The question addressed here was at which pressure the band gap of TiGeO4 (P-4m2) would equal 1.760 eV to within 0.004 eV. It was answered with LDA calculations in SIESTA 5.4.2. These calculations were performed on structures previously relaxed with PBE. The grid of settings comprised 0, 2, 4 and 8 GPa only.

A first calculation was made at 0 GPa and gave 1.725 eV. The starting run was made at the end of the available range, and its value was too low. Only settings on one side were left, and 2 GPa was tried next. It gave 1.746 eV. The straight line through the previous two runs crossed the target at about 3.3 GPa. At 4 GPa, the setting nearest to this, the value was 1.768 eV. No setting met the tolerance. The target of 1.760 eV lay between the results for 2 GPa and 4 GPa, which are neighbouring settings, but neither result was close enough. The closer one was 4 GPa, with 1.768 eV. Linear interpolation between the two results placed the target at about 3.3 GPa.